The question was which of 9 crystals of four elements had a maximum atomic spin moment of 1.47 μB, within 0.20 μB. We calculated the maximum atomic spin moment one candidate at a time, with PBEsol in CP2K 2026.2. The geometries came from an earlier relaxation with PBE. The density of states near the Fermi level of every candidate was already known from earlier calculations. Here they are.

```
candidate,structure,DOS within 0.2 eV of the Fermi level (states/eV per atom)
Sc2MnBiO6,R3,0.386
ZrTi2PbO6,R32,0.462
La2CuRuSb4,P-4m2,0.736
MnCu2SnS4,I-42m,0.107
SrCaRu2O6,P4/mmm,1.050
MnFeNiPd,Pmmm,0.966
Ti2NbPbO6,R32,0.595
La2AlFeSe6,P4/mmm,0.995
Li2NbOsO6,R3,0.411
```

For crystals of four elements, earlier data linked density of states near the Fermi level and maximum atomic spin moment. A higher density of states near the Fermi level mostly came with a smaller maximum atomic spin moment. That guided which candidate we tried.

We started with Ti2NbPbO6. It gave 0.00 μB.

The value fell short, so we moved to a lower density of states near the Fermi level. Sc2MnBiO6, at 0.386 states/eV per atom, gave 3.92 μB.

From the last two results, a straight line pointed to a density of states near the Fermi level near 0.517 states/eV per atom. We took ZrTi2PbO6, whose density of states near the Fermi level was 0.462 states/eV per atom. It gave 0.85 μB.

We drew a straight line through the last two results. It reached the target at a density of states near the Fermi level of about 0.447 states/eV per atom. The closest remaining candidate was Li2NbOsO6 (0.411 states/eV per atom). It gave 1.41 μB.

The crystal matched the target. We stopped here.